### Searching over strain along [100] under uniaxial stress for a target volume per atom in InAlSb2 (P-4m2)

I looked for the strain along [100] under uniaxial stress at which InAlSb2 (P-4m2) has a volume per atom of 31.973 Å³, allowing 0.010 Å³ either way, and used PBEsol in VASP for every run. Runs can be done at -1, -0.5, 0, +0.5 and +1 % and at no other setting.

I started at 0 %, which gave 31.832 Å³. The current value is too low. Stretching a crystal usually gives it more volume, so I chose +1 % as the next setting. It gave 31.972 Å³. Since this lies within the tolerance, no further runs were needed. The search took two runs in total.